### The mean nearest-neighbour distance of MgZn2CdO4 (R3m) as a function of biaxial strain in the (11-20) plane

We determine the biaxial strain in the (11-20) plane at which the mean nearest-neighbour distance of MgZn2CdO4 (R3m) reaches 1.990 Å, within 0.001 Å, using LDA calculations in SIESTA. Calculations are available only at 0, +1, +2 and +3 %.

At 0 %, the first calculation yields 1.967 Å. The value so far is too low. Since stretching a crystal usually moves its atoms apart, the next run used +2 %, which gave 1.982 Å. A straight line through the last two runs reaches the target at about +3.1 %. The nearest available setting, +3 %, gives 1.990 Å. The result meets the target of 1.990 Å within the tolerance, ending the search after three runs.

For reference, the table gives all runs in the sequence in which they were performed.

\begin{tabular}{lr}
\hline
strain (\%) & mean nearest-neighbour distance (Å) \\
\hline
0 & 1.967 \\
2 & 1.982 \\
3 & 1.990 \\
\hline
\end{tabular}